Which of these 13 crystals of three elements has a minimum direct gap of 3.26 eV, within 0.10 eV? Each candidate is calculated in turn, with HSE06@PBE in GPAW. The geometries come from an earlier relaxation with PBE. Known beforehand: the mean atomic mass of every candidate.

```
candidate	mean atomic mass (u)
GeSnO3 (C2/c)	48
KNO3 (R3m)	20
CsAgF2 (R-3m)	70
In2PCl (Pmn2_1)	74
ZnCd4Se5 (Imm2)	91
LaBiS3 (P3m1)	89
AlInO3 (Imma)	38
YGa2N3 (P3m1)	45
Al2B3As5 (C2)	46
MgZnS2 (P3m1)	38
MgSnO3 (cubic perovskite)	38
TaSbO5 (Cmmm)	55
SnSiO4 (P2)	35
```

Earlier results for crystals of three elements show a trend. Those with a higher mean atomic mass mostly have a smaller minimum direct gap. This guides the choice.

First candidate: YGa2N3, giving 2.32 eV. The last result is too low. So a crystal with a lower mean atomic mass is next: SnSiO4, with 35 u. It gives 4.44 eV. The last result is too high. So a crystal with a higher mean atomic mass is next: AlInO3, with 38 u. It gives 3.27 eV. This crystal matches the target 3.26 eV. The search stops after three runs.